The target was a density of 6.92 g/cm³, within 0.01 g/cm³, for Mo4Se7S (Cm), to be reached by choosing the strain along [010] under uniaxial stress. The calculations were done with PET-OMat-S+D3(BJ) in UPET 0.3.1. No runs were possible at settings other than -1.6, -0.8, 0, +0.8 and +1.6 %.

At +0.8 %, the first result was 6.85 g/cm³. At this point the result was too low. It is known that stretching a crystal usually lowers its density, so the search moved to -0.8 %. This gave 6.91 g/cm³. That value was close enough to 6.92 g/cm³, and the search stopped there, having taken two runs.